The aim is to establish, by PBE calculations in VASP, the biaxial strain in the (0001) plane at which the volume per atom of K2Zn2CO (P-6m2) equals 19.32 Å³ to within 0.04 Å³. Calculations can only be run at the following settings: -1, 0, +1 and +2 %.

A first calculation at +1 % yields 19.61 Å³. Because stretching a crystal usually gives it more volume, a value that is too high points towards 0 %. That setting is run next and yields 19.35 Å³. This is within tolerance of the target, so the search ends after two runs.